This page tracks a search: what biaxial strain in the (0001) plane brings the maximum zone-centre phonon frequency without LO shift of Sb2Te3 (R-3m) to 154.66 cm⁻¹, to within 0.40 cm⁻¹? The calculations use PET-OMat-S+D3(BJ) in UPET. We can run the calculations only at -1, 0, +1 and +2 %.

The first run, at -1 %, gives 165.83 cm⁻¹.

Our first run sits at an extreme setting, and its value comes out too high. Only settings on one side remain, so we try 0 % next, which gives 160.11 cm⁻¹.

A straight line through the last two points meets the target at roughly +1.0 %. At +1 %, the nearest setting, we get 155.72 cm⁻¹.

The direction is right but the step falls short. A run at +2 % gives 154.76 cm⁻¹.

This meets the target of 154.66 cm⁻¹ within the tolerance, which ends the search after four runs.